In this protocol the effective hole mass of 9 crystals that contain tellurium is calculated one crystal after the other with r2SCAN in the unnamed code until one of them reaches 1.46 mₑ within 0.07 mₑ. As a preliminary step, the crystal structures had been relaxed with r2SCAN+rVV10, and these structures were then used unchanged. The table below gives, for each candidate, the band gap obtained in earlier calculations.

\begin{tabular}{lr}
\hline
candidate & band gap (eV) \\
\hline
CoMoTeO6 (P2\_12\_12) & 1.6 \\
Mo4Te5S3 (Cm) & 0.7 \\
ScInTe3 (Cmc2\_1) & 0.8 \\
Mo4TeS7 (Cm) & 0.7 \\
WMo3Te6Se2 (P3m1) & 0.4 \\
Bi4Sb2Te8S (C2/m) & 0.4 \\
Mo4Te3S5 (Cm) & 0.7 \\
Ge4TeSe2S (Cm) & 1.0 \\
W4Te5S3 (Cm) & 0.9 \\
\hline
\end{tabular}

Since earlier results for crystals that contain tellurium show a larger effective hole mass mostly accompanying a larger band gap, this relation serves as a guide in the search.

1. For Mo4TeS7, with which the search opens, the result is 0.92 mₑ.
2. To raise the value toward the target, a crystal with a larger band gap is chosen next: W4Te5S3, at 0.9 eV, which gives 1.47 mₑ.

That agrees with the target of 1.46 mₑ closely enough, so this is the crystal in question, and the search stops.